Which of 9 crystals that contain carbon has a mean nearest-neighbour distance of 2.39 Å, within 0.02 Å? The mean nearest-neighbour distance is calculated with PET-OMat-S in UPET, one candidate at a time.

For each candidate, the mean atomic mass is available in advance, as shown below.

```
candidate	structure	mean atomic mass (u)
TiTaC	P3m1	80.3
Fe3OsC4	R3	50.7
Al4CSN2	I-42m	22.5
Ti5Al2C3	R-3m	32.9
ZrHf2C3	Immm	80.7
HfVWC3	P-3m1	74.9
In2TeC	R3m	92.3
SrC2	I4/mmm	37.2
Ti5VC4	P-3m1	33.8
```

The choice is guided by earlier results for crystals that contain carbon, in which the mean nearest-neighbour distance is mostly larger where the mean atomic mass is higher.

1. A first calculation is made for Fe3OsC4, giving 1.93 Å.
2. As the value lies below the target, In2TeC is selected, having a higher mean atomic mass of 92.3 u. It gives 2.39 Å.

The search is ended here, since this crystal is the one sought. It was found after two runs.